Which of 13 crystals of three elements has an effective hole mass of 0.9 mₑ, within 0.1 mₑ? Effective hole mass is calculated one candidate at a time with rev-vdW-DF2 in VASP. The table gives the band gap of each candidate, taken from earlier calculations.

```
candidate	band gap (eV)
SnBi2Te4 (R-3m)	0.36
ScTaO4 (P-4m2)	2.52
W2TeSe3 (C2/m)	0.81
MgPb3O4 (P4mm)	1.72
InB2N3 (P6_3/mcm)	2.32
Zn2SnTe3 (P3m1)	0.42
WMo3S12 (P4)	0.83
SbAs3Se6 (Pmc2_1)	0.42
Sn2H2O (C2/m)	0.36
W4Te7S (Pm)	0.64
CrHg2O4 (C2/c)	0.86
AlBN2 (Aem2)	2.26
InBi3S6 (R3m)	0.75
```

Earlier results for crystals of three elements show that those with a larger band gap mostly have a larger effective hole mass. This guides the choice.

The first candidate, ScTaO4, gives 1.2 mₑ. To bring the result down, AlBN2 was tried, having a smaller band gap of 2.26 eV. It gives 1.0 mₑ. This is the crystal sought, found after two runs.